The question here is at which strain along [001] under uniaxial stress the mean nearest-neighbour distance of Mg6ZnCdO8 (P4/mmm) reaches 2.148 Å, to within 0.003 Å. We answer it with SevenNet-l3i5 calculations in SevenNet 0.13.0. The set of possible runs is fixed: -2, -1, 0, +1 and +2 %.

Starting at -1 %, the result is 2.112 Å. So far the result is too low, and we know that stretching a crystal usually moves its atoms apart. That points to 0 % as the next setting. It gives 2.127 Å. A linear estimate from the last two runs gives about +1.4 %. The nearest setting we can use is +1 %, and it yields 2.140 Å. On a straight line through the two most recent points, the target would be met at about +1.6 %. The closest available setting, +2 %, gives 2.147 Å. This meets the target of 2.148 Å within the tolerance, so no further runs are needed.